## The formation energy of crystals of four elements: picking a crystal that meets a target

Here is a search problem. Which of these 13 crystals of four elements has a formation energy of -2.585 eV/atom to within 0.100 eV/atom? We answer it with SIESTA 5.4.2 at the revPBE level, one candidate after another. For every candidate the mean atomic mass is already known. Here it is:

| candidate | mean atomic mass (u) |
|---|---|
| HfTaPb2O6 (P4/mmm) | 86.98 |
| BaCa2Ti3O9 (Cmmm) | 33.67 |
| AlGaIn4N6 (Cm) | 53.34 |
| Ba2TiNbO6 (P4/mmm) | 51.14 |
| Ba2ZrSnO6 (P4/mmm) | 58.06 |
| BaSrTi2O6 (Amm2) | 41.67 |
| LaTaGe2O8 (I-4m2) | 49.43 |
| In8CoCuPd2 (P422) | 104.49 |
| La2YScO6 (Amm2) | 50.77 |
| Y2AlInN4 (Pmm2) | 46.96 |
| CuAgIrRu (P3m1) | 116.18 |
| VCoNi3Mo (C2) | 63.65 |
| Li2AlAgN2 (Pmn2_1) | 29.46 |

This trend holds for crystals of four elements in earlier results: a higher mean atomic mass mostly comes with a higher formation energy. It helps us decide which candidate to try.

1. As a first try we take In8CoCuPd2. The calculated formation energy is -0.141 eV/atom.
2. Too high a result points to a lower mean atomic mass, and Ba2ZrSnO6, at 58.06 u, is calculated next, yielding -2.644 eV/atom.

This crystal fits the target, and the search is done.